### Setting the mean nearest-neighbour distance of Ge2Sb2Te4Se (Cm) through the choice of biaxial strain in the (001) plane

The aim is the biaxial strain in the (001) plane that brings the mean nearest-neighbour distance of Ge2Sb2Te4Se (Cm) to 2.7971 Å, within 0.0004 Å. Calculations with PBEsol in GPAW 26.7.0 answer this. Runs exist for -1.6, -0.8, 0, +0.8 and +1.6 % and for no other setting.

A first run at 0 % gives 2.7948 Å.

+1.6 % is chosen next because the value is too low and stretching a crystal usually moves its atoms apart. It gives 2.7971 Å. This is within tolerance of the target, and the search ends.